# Setting the band gap of W2TeSe3 (P3m1) by biaxial strain in the (0001) plane

This memo records a search for the biaxial strain in the (0001) plane at which W2TeSe3 (P3m1) has a band gap of 0.41 eV, within 0.02 eV, using rev-vdW-DF2 in Quantum ESPRESSO 7.5. Calculations can be carried out for 0, +1, +2 and +3 % only, and at no other setting.

A first calculation at +1 % returns 0.75 eV.

The value is too high, and the direction of change is not yet known. A second run at +2 % gives 0.57 eV.

From a straight line through the two latest results, the target falls at roughly +2.9 %. The closest available setting is +3 %. It yields 0.42 eV.

This is within tolerance of the target, and the search ends.